Which pressure brings HfVSi4 (Amm2) to the desired density

The question was at which pressure the density of HfVSi4 (Amm2) comes to 6.808 g/cm³, within 0.040 g/cm³. I answered it by calculations with SevenNet-0 in SevenNet. Runs are possible only at the following settings: 0, 5, 10 and 20 GPa.

The starting point was 0 GPa, where the result was 6.410 g/cm³. It is known that pressure raises the density. As the value was too low, the next run used 5 GPa, and the result was 6.634 g/cm³.

A linear estimate based on the last two runs gives about 8.9 GPa, so I took the nearest available setting, 10 GPa. It gave 6.826 g/cm³. The target is therefore reached at 10 GPa, where the value is 6.826 g/cm³. This required three runs.